The aim is a volume per atom of 20.663 Å³ (tolerance 0.030 Å³) for Mg2Si (antifluorite), to be reached by varying the biaxial strain in the (110) plane. Calculations use LDA in Quantum ESPRESSO. Runs can be carried out only at -1, -0.5, 0, +0.5 and +1 %, with no intermediate settings.

Starting from -1 %, the calculation gives 20.083 Å³. 0 % is chosen next because the value is too low and stretching a crystal usually gives it more volume. This run gives 20.399 Å³. The last two results, joined by a straight line, meet the target at roughly +0.84 %. At +1 %, the nearest setting, the calculation yields 20.724 Å³. As the target falls between the values at 0 % and +1 %, we try +0.5 %, which gives 20.561 Å³. The target of 20.663 Å³ is bracketed by the neighbouring settings +0.5 % and +1 %, and no setting lies in between. Of the two, +1 % comes closer with 20.724 Å³, still outside the tolerance. Linear interpolation suggests about +0.81 %.